Which of 11 crystals that contain selenium has an effective electron mass of 0.48 mₑ, within 0.02 mₑ? The effective electron mass is calculated with PBE+D3 in VASP, one candidate at a time. For each candidate, the minimum direct gap is already known from earlier calculations and is given below.

| candidate | structure | minimum direct gap (eV) |
|---|---|---|
| Al2SeS | P-6m2 | 2.351 |
| Na2Se | antifluorite | 2.147 |
| CdSe | wurtzite | 0.624 |
| Ga4TeSeS2 | P3m1 | 0.382 |
| Cd3Sn3Se5S | P3m1 | 1.008 |
| ZnCd3Se4 | P-43m | 0.699 |
| Ga4TeSe2S | P3m1 | 0.603 |
| Al2SeS | R3m | 2.408 |
| Mg3ZnSe4 | Cmmm | 0.667 |
| Ga3InSe4 | P3m1 | 0.518 |
| Al4Se3S | P3m1 | 2.142 |

Among crystals that contain selenium, a larger minimum direct gap has mostly gone with a larger effective electron mass in earlier results, and the search uses this as a guide. For the first candidate, CdSe, the calculated effective electron mass is 0.06 mₑ. This is too low, so a crystal with a larger minimum direct gap is next: Al4Se3S, whose minimum direct gap is 2.142 eV. It gives 0.49 mₑ. This crystal is the one that was looked for, and the search ends after two runs.